For ZnS (zinc blende), I searched for the pressure that brings the minimum direct gap to 2.326 eV ± 0.020 eV. All runs used PBE in Quantum ESPRESSO 7.5. The available settings are limited to 0, 1.5, 3 and 6 GPa, and I have no runs at any other value.

I began with a run at 0 GPa, which gave 2.000 eV. Because the first result was too low at the extreme setting, only one side of the range is left to search. I took 3 GPa next and obtained 2.174 eV. From a straight line through the last two runs I expected the target near 5.6 GPa. The run at 6 GPa, the nearest setting, gave 2.325 eV. The result lies within the tolerance of the target, so no further runs are needed.